This search covers 13 crystals of three elements. It seeks a refractive index of 1.49 (tolerance 0.04) and calculates it with r2SCAN in the unnamed plane-wave code for one candidate at a time. All crystal structures had first been relaxed with PBEsol.

Candidates and their band gap, known from earlier calculations:

```
candidate          band gap (eV)
B6PN5 (P31m)                 4.0
Hf3TiO8 (I-42m)              3.8
AlCuO2 (R-3m)                2.3
In2C3N6 (R-3c)               2.6
Li3SbO4 (I4/mmm)             2.5
AlCuSe2 (R-3m)               1.3
AgGaS2 (I-42d)               1.5
TaCu3S4 (P-43m)              2.1
CsAs4F13 (I-4)               5.9
Zr3Si3N8 (P-6)               2.5
TiSn3O8 (I-42m)              2.5
ScTlS2 (P6_3/mmc)            1.1
InBiS3 (R3c)                 1.6
```

The choice is guided by earlier results for crystals of three elements: where the band gap is larger, the refractive index is mostly lower. Calculated first, AgGaS2 has a refractive index of 2.54. Too high, so next is B6PN5, with its larger band gap (4.0 eV). It comes out at 2.32. The result exceeds the target, so the search moves to a larger band gap: CsAs4F13 (5.9 eV) yields 1.51. This is the crystal the search was for, and no further candidate is checked.